Calculations with rev-vdW-DF2 in VASP determine the biaxial strain in the (100) plane at which the mean nearest-neighbour distance of WMoTe4 (Cm) comes to 2.747 Å, within 0.001 Å. Runs are available only at -1, 0, +1 and +2 %.

A first calculation at 0 % yields 2.733 Å. It is known that stretching a crystal usually moves its atoms apart. The value so far being too low, +2 % was chosen next and gave 2.746 Å. This is within the tolerance. The search ends after two runs.